**A screen of crystals of space group P-4m2 for a chosen effective electron mass**

The goal is an effective electron mass of 0.263 mₑ, within 0.030 mₑ, among 10 crystals of space group P-4m2. Each candidate is calculated in turn, using PBE in GPAW 26.7.0.

Known values of the minimum direct gap, taken from earlier calculations, are given for all candidates in the table.

| candidate | minimum direct gap (eV) |
|---|---|
| Hf3TiS8 | 0.372 |
| AlInP2 | 1.579 |
| MgCdTe2 | 1.406 |
| GaBP2 | 0.746 |
| AlB3N4 | 3.458 |
| Zr3HfO8 | 4.139 |
| B2PN | 0.472 |
| InAlSb2 | 0.332 |
| ZrHfN2F2 | 3.593 |
| ZrHf3S8 | 0.758 |

For crystals of space group P-4m2, earlier results mostly pair a larger minimum direct gap with a larger effective electron mass. Candidates are picked with this in mind. We start with ZrHfN2F2, which gives 1.283 mₑ. With the result too high, we turn to InAlSb2, which has a smaller minimum direct gap (0.332 eV). Result: 0.027 mₑ. A linear estimate based on the last two results gives a minimum direct gap of about 0.945 eV. Of the remaining crystals, ZrHf3S8 is closest at 0.758 eV, and its result is 0.498 mₑ. The linear estimate from the last two results is a minimum direct gap of about 0.545 eV. B2PN, with 0.472 eV, is nearest among those left and gives 0.290 mₑ. Here the search ends, since this is the crystal that was looked for.